# ZnTe (zinc blende): choice of share of Zn replaced by Be for a target density

Question: which share of Zn replaced by Be brings the density of ZnTe (zinc blende) to 5.63 g/cm³, within 0.03 g/cm³? Method: PET-OMAD-S in UPET 0.3.1. The settings that can be computed are 0, 25, 50, 75 and 100 %.

The first run, at 75 %, gives 5.31 g/cm³. The result is too low. With only one point, the direction is unknown. A second run at 50 % gives 5.48 g/cm³. The last two points, joined by a straight line, meet the target at about 28 %. The closest setting on offer is 25 %. There the value is 5.61 g/cm³. The result meets the target within the tolerance. No further runs are needed.